For GeO (P4/nmm), the question is which pressure gives a density of 5.520 g/cm³, to within 0.008 g/cm³. It is answered with r2SCAN+rVV10 calculations in VASP 6.6.1. Runs can be performed only at 0, 0.5, 1 and 1.5 GPa.

A first run at 0 GPa yields 5.414 g/cm³.

Current value: too low. As pressure raises the density, the search turns to 1 GPa, which returns 5.524 g/cm³. The result is close enough to the target, and no further runs are needed.